The question for LiScS2 (R-3m) is this: at which pressure does its isotopically pure lattice thermal conductivity at 300 K come to 8.9 W/(m K), within 0.3 W/(m K)? Calculations with PBEsol in GPAW will tell us. We should keep in mind that runs are possible only at 0, 2, 4 and 8 GPa.

Our first run is made at 2 GPa and returns 7.2 W/(m K). We are below the target and need a second point to see which way to go. At 8 GPa the calculation gives 12.4 W/(m K). The straight line through the two most recent runs crosses the target at about 4.0 GPa. Taking the closest available setting, 4 GPa, we find 8.9 W/(m K). The result therefore lies close enough to the target of 8.9 W/(m K), and we stop after three runs.